## Matching a target product of resistivity and mean free path among crystals that contain hafnium

Question: which of 10 crystals that contain hafnium reaches a product of resistivity and mean free path of 10.76 ×10⁻¹⁶ Ω m², within 0.40 ×10⁻¹⁶ Ω m²? Candidates are taken one by one and calculated with PBE in GPAW.

The Fermi velocity of each candidate is known from earlier calculations:

| candidate | mean Fermi velocity (×10⁵ m/s) |
|---|---|
| HfMoC (P3m1) | 2.1 |
| HfTaC2 (P-3m1) | 6.0 |
| HfTaC2 (R-3m) | 7.4 |
| HfTiC2 (R-3m) | 5.8 |
| HfNbC2 (P4/mmm) | 7.0 |
| HfNbC2 (R-3m) | 6.3 |
| HfGa2 (P6/mmm) | 6.7 |
| HfNbGe2 (R-3m) | 3.9 |
| HfC2 (P6/mmm) | 8.9 |
| Hf2Zn (I4/mmm) | 3.9 |

For crystals that contain hafnium, earlier results suggest that Fermi velocity and product of resistivity and mean free path move in opposite directions: a higher Fermi velocity usually means a smaller product of resistivity and mean free path. This is how the candidates are chosen. First calculated: HfC2, giving 7.42 ×10⁻¹⁶ Ω m². That is below the target, so the next candidate has a lower Fermi velocity: HfNbC2 (P4/mmm), at 7.0 ×10⁵ m/s. It gives 9.98 ×10⁻¹⁶ Ω m². Through the last two results a straight line suggests a Fermi velocity near 6.4 ×10⁵ m/s. HfNbC2 (R-3m), at 6.3 ×10⁵ m/s, is the nearest of the remaining candidates and gives 10.70 ×10⁻¹⁶ Ω m². Since this lies within the tolerance, the search ends with this crystal.